Searching films with (11-20) faces for a target electron affinity

There are 17 films with (11-20) faces to choose from. We want one with an electron affinity of 5.36 eV, give or take 0.10 eV. Each candidate is calculated in turn with LDA in VASP. The atom positions and cell shapes come from an earlier relaxation with PBE. Earlier calculations give the band gap of each candidate. The table lists them.

```
candidate          crystal structure                     film  band gap (eV)
GeSn3(11-20)                    P3m1          4.5 Å, H-capped           2.09
Cd3SeS2(11-20)                  P3m1                    8.5 Å           1.40
Si2GeSn(11-20)                  P3m1          4.1 Å, H-capped           2.62
GaIn2SbAs2(11-20)               P3m1                    4.4 Å           1.21
Si2Ge(11-20)                    P3m1          3.9 Å, H-capped           2.04
Pb2SeS(11-20)                   R-3m                    4.3 Å           1.55
Si(11-20)                        R-3          7.1 Å, H-capped           1.34
Sc3InN4(11-20)                  R-3m                    8.1 Å           0.46
Mg2AsI(11-20)                    R3m                    4.4 Å           1.78
GePb3C2(11-20)                  P3m1                    6.0 Å           0.19
Y4CdAs4S(11-20)                  R3m                    9.0 Å           1.07
LiTaO3(11-20)                    R3c                   10.4 Å           3.33
BeSe(11-20)                 wurtzite                   11.0 Å           3.00
Al2InP3(11-20)                  P3m1                    6.0 Å           0.57
Cs2RbTlI4(11-20)                   –  11 Å, Tl at the surface           3.34
Sr2H3I(11-20)                  P-3m1                   10.6 Å           2.12
Al2AsP(11-20)                    R3m                    6.0 Å           0.32
```

For films with (11-20) faces, earlier results point one way. When the band gap is larger, the electron affinity is mostly smaller. That helps decide which candidate to try.

First up is BeSe(11-20), with an electron affinity of 3.25 eV.

That is too low. So the next crystal should have a smaller band gap. We pick Al2InP3(11-20), with 0.57 eV. It gives 5.14 eV.

Fitting a straight line to the last two results gives a band gap of about 0.29 eV. So Al2AsP(11-20) is next, at 0.32 eV. Its result is 5.31 eV.

This is the crystal the search was looking for.